Picking from crystals that contain tin by minimum direct gap

Among 17 crystals that contain tin I want to find one with a minimum direct gap of 2.12 eV, within 0.20 eV. The minimum direct gap is computed with TASK in GPAW for one candidate after another. The geometries used here come from an earlier relaxation with HSE06, which is a different method.

I already know the mean atomic mass of all candidates. Here it is:

```
candidate                  mean atomic mass (u)
CaSnO3 (cubic perovskite)                    41
BaSrSnO4 (Cmc2_1)                            58
SnS (Cmcm)                                   75
SnPb5Te6 (C2/m)                             160
Mg2GeSnO6 (C2/m)                             34
ZnSnPbSe3 (P3m1)                            105
MgSnO3 (cubic perovskite)                    38
SnO2 (Fd-3m)                                 50
SnPb5Se6 (C2/m)                             136
Ba2SnO4 (I4/mmm)                             65
BaSnO3 (cubic perovskite)                    61
Ca2SnO4 (I4/mmm)                             38
SnO2 (rutile)                                50
SnPb5S6 (C2/m)                              112
ZnSnAs2 (I-42d)                              83
ZrSnPb2O6 (Pmm2)                             72
SnS2 (Fd-3m)                                 61
```

Earlier results for crystals that contain tin show that those with a higher mean atomic mass mostly have a smaller minimum direct gap. I use this to guide my choice.

For MgSnO3, the first candidate, I find 4.77 eV.

Too high, then. I move to ZnSnPbSe3, whose mean atomic mass is higher at 105 u, and get 2.13 eV.

This is near enough to 2.12 eV, and I take this crystal as the one sought.